We want the shear strain between [110] and [001] at which GaSb (zinc blende) has a band gap of 0.773 eV, to within 0.005 eV. The runs use TASK in GPAW. Before these calculations, the structures had been relaxed with r2SCAN. The available settings are 0, +0.75, +1.5 and +2.25 %. There are no runs at any other setting.

The first run is at 0 % and gives 0.804 eV. We started at one end of the settings and landed too high. So the search continues on the only side left, with +1.5 %, giving 0.738 eV.

A linear estimate from the last two runs gives about +0.70 %. The closest available setting is +0.75 %, and it gives 0.771 eV. That meets the target of 0.773 eV within the tolerance, which ends the search.